Calculations with MS2, performed in VASP 6.6.1, are used to locate the thickness of a hydrogen-capped film with (11-20) faces at which Si2GeSn (R3m) has a band gap of 1.4 eV, within 0.1 eV. The crystal structures used here had previously been relaxed with r2SCAN. Calculations are available only at the following settings: 4.1, 6.2, 8.3 and 10.3 Å.

The first run, at 4.1 Å, gives 2.5 eV.
With the extreme setting of the first run giving too high a result, every remaining candidate lay on a single side of it. Of these, 8.3 Å was tried next, and the calculation returned 1.6 eV.
Since the value is approaching the target but has not reached it, the following run is at 10.3 Å. It returns 1.4 eV.
With this result inside the tolerance, the search is complete after three runs.